**Screening of films with (110) faces that contain carbon for a target electron affinity**

Among 12 films with (110) faces that contain carbon, we seek a crystal whose electron affinity equals 3.07 eV to within 0.10 eV. Candidates are calculated one after the other with HSE06@PBE, using GPAW 26.7.0. Before these calculations, the structures were relaxed with PBEsol.

Values of the band gap are available for every candidate from prior calculations. They are given in the table.

| candidate | crystal structure | film | band gap (eV) |
|---|---|---|---|
| BC2N(110) | P222_1 | 7.7 Å | 1.28 |
| SnC(110) | zinc blende | 7.1 Å, H-capped | 2.91 |
| C(110) | diamond | 3.8 Å, H-capped | 3.58 |
| HfC(110) | zinc blende | 14.1 Å | 0.87 |
| SiC(110) | zinc blende | 15.4 Å, H-capped | 2.61 |
| SiCO4(110) | C222_1 | 4.4 Å | 8.42 |
| InB3P4C8(110) | – | 11 Å, In at the surface | 0.70 |
| BPC2(110) | P222_1 | 14.3 Å | 0.91 |
| Si3GeC2(110) | C222_1 | 13.6 Å | 1.09 |
| Li4PC2N3(110) | Amm2 | 6.0 Å | 3.75 |
| Si3Ge2C3(110) | Fmm2 | 9.5 Å | 0.42 |
| NaC(110) | I4_1/acd | 11.9 Å | 4.42 |

Earlier results for films with (110) faces that contain carbon show that those with a larger band gap mostly have a smaller electron affinity. This guides the choice of the next candidate. C(110) is calculated first and gives 0.91 eV. Since the value is too low, the search moves to a smaller band gap and takes Si3Ge2C3(110) (0.42 eV), which yields 4.56 eV. A straight line through the two latest results reaches the target at a band gap near 1.71 eV. With 1.28 eV, BC2N(110) is the nearest remaining candidate and gives 4.33 eV. This is too high, so a crystal with a larger band gap is taken next: SnC(110), with a band gap of 2.91 eV. It gives 2.12 eV. By a linear estimate, the target corresponds to a band gap of about 2.21 eV. The candidate nearest to this, SiC(110) at 2.61 eV, yields 3.07 eV. Since this crystal matches the target of 3.07 eV, the search concludes with it.